# Search for the share of Y replaced by Sc that gives YB2 (P6/mmm) a target longitudinal speed of sound

At which share of Y replaced by Sc does YB2 (P6/mmm) have a longitudinal speed of sound of 11.2 km/s? A deviation of up to 0.1 km/s is accepted. The search uses PBEsol calculations run in VASP 6.6.1. Only the settings 0, 25, 50, 75 and 100 % are available for runs.

Run 1: 75 %. Result: 10.3 km/s.

This is below the target. A second point is needed to see the trend. It is taken at 50 % and gives 9.6 km/s.

The direction was wrong. A run at 100 % follows on the other side and gives 11.2 km/s.

The tolerance is met. The search concludes with three runs in total.